A target band gap among crystals that contain phosphorus

Among 9 crystals that contain phosphorus, we search for one with a band gap of 1.088 eV within 0.040 eV. Candidates are computed one by one using PBEsol in Quantum ESPRESSO 7.5. The table below lists the known mean atomic mass of every candidate.

\begin{tabular}{lrr}
\hline
candidate & structure & mean atomic mass (u) \\
\hline
In5SbAs2P2 & I-4m2 & 91 \\
Al2Ga3P5 & R3m & 42 \\
Zn2SiGeP4 & I-4 & 44 \\
TaAsP & C2/m & 96 \\
GaIn2SbAsP & Pc & 88 \\
Al2Ga2SbAs2P & C2 & 62 \\
Zn2PF & R-3m & 45 \\
AlGaSbP & Cm & 62 \\
Al3In5Sb4As2P2 & Cm & 85 \\
\hline
\end{tabular}

Among crystals that contain phosphorus, a higher mean atomic mass has mostly gone with a smaller band gap in earlier results. The choice of candidates follows this trend.

Starting with Al2Ga3P5 yields 1.375 eV.

Since the value is too high, Zn2PF is tried next, having a higher mean atomic mass of 45 u. It yields 0.000 eV.

Since the value is too low, Zn2SiGeP4 is tried next, having a lower mean atomic mass of 44 u. It yields 1.040 eV.

Combining the completed calculations with the search criterion places the mean atomic mass of the sought crystal between 42 u and 44 u. None of the untested candidates lies within this window. Among the crystals computed so far, Zn2SiGeP4 came closest, with 1.040 eV.